Tuning the density of Ta2W2Te3Se5 (P3m1) by biaxial strain in the (0001) plane

At what biaxial strain in the (0001) plane does the density of Ta2W2Te3Se5 (P3m1) come to 9.573 g/cm³, within 0.020 g/cm³? Calculations with PBE+D3(BJ) in VASP 6.6.1 will settle this. We should keep in mind that runs can only be made at the following settings: -2.25, -1.5, -0.75 and 0 %.

The first run, at 0 %, gives 9.466 g/cm³.
The value so far is too low. Since stretching a crystal usually lowers its density, the next setting should lie on the side this indicates, and so we take −0.75 %, which gives 9.562 g/cm³.
This result is within the tolerance, so the search is finished.